# Li4TaNb2BiO12 (R3): strain along [0001] under uniaxial stress required for a target band gap

The strain along [0001] under uniaxial stress is sought at which Li4TaNb2BiO12 (R3) has a band gap of 4.36 eV, within 0.02 eV, using calculations with PBE0@PBE in GPAW. Structural relaxation had been carried out separately, with PBEsol. Calculations are available only at -3, -1.5, 0, +1.5 and +3 %.

The search starts at 0 %, which gives 4.32 eV.

This is too low, and a single run does not show which way to go, so a second run is made at −1.5 %. It gives 4.42 eV.

Neither −1.5 % nor 0 %, adjacent among the available settings, gives a result within the tolerance, although the target of 4.36 eV lies between them. The better of the two is 0 %, with 4.32 eV. A straight line through both results meets the target at roughly −0.6 %.